One at a time, 11 films that contain silicon are calculated with PBE0@PBE in GPAW 26.7.0 until one reaches an ionisation energy of 5.362 eV, within 0.070 eV. All calculations use structures previously relaxed with PBEsol. For each candidate, the band gap from earlier calculations is as follows:

| candidate | crystal structure | film | band gap (eV) |
|---|---|---|---|
| SiC(110) | zinc blende | 15.4 Å, H-capped | 3.2 |
| Y2Si3N4O3(100) | P-42_1m | 3.8 Å | 4.6 |
| Si3GeSn2(100) | I-4m2 | 4.1 Å, H-capped | 2.8 |
| Si3N4(0001) | P6_3/m | 7.3 Å | 4.1 |
| KAgSiO3(001) | C2/c | 5.0 Å | 4.8 |
| Si2Ge3Sn(010) | Imm2 | 18.2 Å, H-capped | 1.7 |
| Si3Ge2(001) | C2/m | 16.0 Å, H-capped | 2.2 |
| SiTe2(110) | I-42d | 15.5 Å | 2.2 |
| SiGe(010) | Cm | 3.9 Å, H-capped | 3.5 |
| SiCO4(110) | C222_1 | 13.3 Å | 6.0 |
| Si2Ge2PN3O2(100) | – | 10 Å, P at the surface | 3.7 |

Earlier results for films that contain silicon show that a larger band gap mostly goes with a higher ionisation energy. This guides the choice. For Si3GeSn2(100), the first candidate, the ionisation energy comes out as 5.593 eV. This is too high, so the next candidate has a smaller band gap: Si3Ge2(001), at 2.2 eV. It gives 5.344 eV. This crystal fits the target, and no further candidates are needed.